Finding the share of N replaced by C at which Sc2Al3GaN6 (Amm2) has a given lattice parameter c

Exercise: at which share of N replaced by C does the lattice parameter c of Sc2Al3GaN6 (Amm2) reach 12.58 Å, within 0.01 Å? We answer this with calculations using PBEsol in VASP. A calculation is possible at 0, 4.17, 8.33 and 16.67 %, but at no other setting.

The first run is at 0 %. It gives 12.46 Å. The first run used a setting at one end of the range, and its value is too low. Only settings on one side remain. The next run uses 4.17 %. It gives 12.51 Å. By a linear estimate, the target is reached at about 10.0 %. We take 8.33 %, the nearest setting. The run gives 12.58 Å. The result lies within the tolerance. We are done after three runs.